**Matching a prescribed minimum direct gap within a set of crystals that contain magnesium**

The question here is which of 11 crystals that contain magnesium has a minimum direct gap of 3.0 eV, within 0.1 eV. The minimum direct gap is calculated for one candidate at a time with r2SCAN in VASP.

From earlier calculations, the volume per atom is available for every candidate. These values appear in the table that follows.

| candidate | volume per atom (Å³) |
|---|---|
| Mg4Te3Se (P-4m2) | 31.667 |
| MgZnTe2 (P-4m2) | 31.117 |
| MgZnSi2O6 (C2/c) | 10.858 |
| Mg6WSO12 (R-3) | 10.084 |
| Mg6ZnO7 (I4/mmm) | 9.316 |
| Mg2SeS (Pmmn) | 18.940 |
| MgHfO3 (P4mm) | 13.528 |
| BaMgC2O6 (R-3m) | 12.089 |
| MgGe2SnN4 (Cm) | 13.439 |
| BaMg2AsP (P3m1) | 25.994 |
| MgZnCd2Se4 (R3m) | 26.663 |

For crystals that contain magnesium, earlier results indicate that a larger volume per atom usually comes with a smaller minimum direct gap. The search uses this as a guide.

A first calculation for MgZnCd2Se4 yields 1.5 eV.

With the value too low, MgHfO3 follows, having a smaller volume per atom of 13.528 Å³. It gives 3.0 eV.

With this result inside the tolerance, the search among crystals ends after two runs.